To find the thickness of a film with (100) faces at which AlAgHg2S4 (I-42m) has a band gap of 2.946 eV (within 0.050 eV), I ran HISS calculations in the unnamed plane-wave code. All geometries come from an earlier relaxation with HSE06. The set of possible settings is fixed: 5.8, 8.6, 11.5 and 14.4 Å.

The first run, at 5.8 Å, gives 3.559 eV. The first result, taken at the outermost setting, exceeded the target. The search can only move one way from there, so 8.6 Å followed, giving 2.931 eV. The value is acceptably close to 2.946 eV, so no further runs are needed.